At which pressure does the change in volume per atom of H5C5N3O (P-1) reach -16.3 %, within 0.6 %? I answer this with HSE06+D3(BJ) calculations in the unnamed plane-wave code. I can run calculations only at the following settings: 2, 4, 6 and 8 GPa.

The first run, at 8 GPa, gives -23.5 %. My first run used the setting at one end of the range, and its result came out too low. That leaves only settings on one side, so I ran 4 GPa next, which gives -16.6 %. The value is close enough to -16.3 %, so I end the search after two runs.